## Biaxial strain in the (0001) plane as a control on the band gap of MoSeS (P3m1)

Which biaxial strain in the (0001) plane gives MoSeS (P3m1) a band gap of 0.409 eV, within 0.020 eV? We answer this with LDA calculations in PySCF. Before these calculations, we relax the crystal structures with PBE+D3(BJ). Here the calculation accepts only a few settings, namely -3, -1.5, 0, +1.5 and +3 %.

We begin at 0 %, which gives 0.464 eV. That is too high, and one run does not show which way to go, so we try +1.5 %. It gives 0.405 eV.

With this value inside the tolerance, the search is complete after two runs. For exactly 0.409 eV, interpolation between the runs suggests about +1.40 %.